The target for CaF2 (fluorite) is a Poisson's ratio of 0.35, within 0.01. The setting to find is the pressure, and PBEsol calculations in VASP are used for it. Calculations can be done at 0, 4, 8 and 16 GPa and at no other setting.

The first run, at 0 GPa, gives 0.29. Too low on the first run, at the edge of the range. Only one direction is left to search. With 4 GPa, the result is 0.31. That was the right way, though not far enough. A run further on, at 16 GPa, gives 0.35. Close enough to the target of 0.35. The search ends after three runs.